I wanted to find out which of 10 crystals of four elements had a mean nearest-neighbour distance of 2.060 Å, within 0.020 Å. The candidates were calculated one at a time with LDA in SIESTA.

Before the search began, the mean atomic mass of each candidate was known. It is given below.

```
candidate,mean atomic mass (u)
Y2Pd2SiTe (R3m),91.1
HfNbAlC (P-3m1),77.6
Nb2VSnO8 (Imm2),40.3
BaPd2SeC (P4mm),88.2
TaNb2Cr3C6 (P-6),49.6
Ni3RuSi3Ge (Pm),54.3
Ga2B2PN3 (Pmm2),29.3
ZrHfNb2O8 (I-4),48.6
Ti3Ta3Al2C4 (P-3m1),65.7
Ga2In2AsN3 (Pmm2),60.8
```

Earlier results showed a trend for crystals of four elements: those with a higher mean atomic mass mostly had a larger mean nearest-neighbour distance. This guided which candidate was tried. The first candidate was Ti3Ta3Al2C4, with a calculated mean nearest-neighbour distance of 2.232 Å. Because the result was too high, the search turned to a lower mean atomic mass. Ni3RuSi3Ge, with a mean atomic mass of 54.3 u, gave 2.307 Å. Against the rule of thumb, Ni3RuSi3Ge took the result further from the target. The mean atomic mass was clearly not the only thing that counted, and the search went on. Because the result was too high, the search turned to a lower mean atomic mass. Nb2VSnO8, with a mean atomic mass of 40.3 u, gave 1.982 Å. The last two results, joined by a straight line, pointed to a mean atomic mass of about 43.7 u. The next candidate was therefore ZrHfNb2O8, with 48.6 u, and it gave 2.046 Å. This identified the crystal that had been sought, so no more candidates were checked.